**Finding a crystal with a chosen band gap among crystals of space group Cm that contain chlorine**

Here we have 10 crystals of space group Cm that contain chlorine, and we look for one with a band gap of 0.92 eV, within 0.20 eV. The band gap is calculated for one candidate at a time with HSE06@PBE in GPAW 26.7.0. Before these calculations, the crystal structures had been relaxed with a different method, PBEsol. For every candidate, the mean atomic mass is known in advance:

| candidate | mean atomic mass (u) |
|---|---|
| KYHg2Cl8 | 67.73 |
| SrCaH4C2Cl2O6 | 20.17 |
| CsSrCl3 | 65.38 |
| Rb3Ge3I6BrCl2 | 92.43 |
| Cs2Ge2Br3Cl3 | 75.71 |
| Cs2BrClO6 | 47.72 |
| KYCd2Cl8 | 53.04 |
| KAgCl2 | 54.47 |
| In4N3Cl3 | 60.77 |
| Rb3Ge3I6Br2Cl | 95.40 |

To choose well, we use what earlier results show for crystals of space group Cm that contain chlorine, namely that a higher mean atomic mass mostly comes with a smaller band gap.

We begin with CsSrCl3, and the result is 6.41 eV. Since the result is too high, the next candidate should have a higher mean atomic mass. We take Rb3Ge3I6BrCl2 (92.43 u) and get 0.93 eV. This crystal matches the target of 0.92 eV, so we are done after two runs.